For Ti2CdPb (Pmmm), at which biaxial strain in the (001) plane does the volume per atom come to 18.818 Å³ within 0.040 Å³? This is settled by r2SCAN+rVV10 calculations in the unnamed code. The set-up allows -1.5, -0.75, 0, +0.75 and +1.5 % only, so any answer has to come from one of these.

We begin at 0 %, which gives 19.192 Å³.

Current result too high. Physically, stretching a crystal usually gives it more volume. That points towards -1.5 %, which returns 18.845 Å³.

That is within the tolerance of the target, so the search stops here after two runs.